Locating a crystal with a set band gap among crystals that contain gallium

Which of 11 crystals that contain gallium has a band gap of 0.437 eV, within 0.030 eV? The band gap is calculated with PBE+rVV10L in VASP 6.6.1, one candidate at a time. Structures were relaxed beforehand with PBE+D3(BJ). Known mean atomic mass of the candidates:

| candidate | mean atomic mass (u) |
|---|---|
| GaIn2Te4 (P3m1) | 116 |
| Ga2SeS (R3m) | 63 |
| GaIn3Te2Se2 (P3m1) | 103 |
| Ga4TeSe3 (P2/m) | 80 |
| Ga4Te3Se3 (P2/m) | 90 |
| GaInSeS (Pm) | 74 |
| AlGa3In4Se4S4 (Pm) | 71 |
| NaGaS2 (P-6m2) | 39 |
| GaSe (P6_3/mmc) | 74 |
| TaGaTe4 (P2/m) | 127 |
| Ga2TeSe (P3m1) | 87 |

The choice is guided by earlier results for crystals that contain gallium: a higher mean atomic mass usually comes with a smaller band gap.

1. Starting with GaSe gives a band gap of 0.770 eV.
2. The value lies above the target, so Ga2TeSe is chosen for its higher mean atomic mass, 87 u. It yields 0.171 eV.
3. Following a linear estimate, the target should lie at a mean atomic mass of about 81 u. No remaining crystal is closer to this than Ga4TeSe3 (P2/m), at 80 u. Its result is 0.500 eV.

The search found no match. By the results and the search rule, the wanted crystal should have a mean atomic mass from 80 u to 87 u, and no untried candidate lies in that range. The closest result was 0.500 eV, for Ga4TeSe3 (P2/m).